### Search over strain along [001] under uniaxial stress for a target volume per atom in Mg3Cd (Cu3Au type)

Sought here is the strain along [001] under uniaxial stress at which Mg3Cd (Cu3Au type) attains a volume per atom of 22.067 Å³, within 0.006 Å³, as calculated with CHGNet 0.3.0 in the chgnet package. Only the following settings are available for the runs: 0, +0.8, +1.6 and +2.4 %.

At 0 %, the first run gives 22.038 Å³. So far the value is too low. Since stretching a crystal usually gives it more volume, the next setting lies on the side that corrects this, and +1.6 % gives 22.112 Å³.

From a linear estimate through the last two runs, the target lies at about +0.63 %. The closest setting, +0.8 %, gives 22.069 Å³. Since the result falls within the tolerance of the target, the search ends.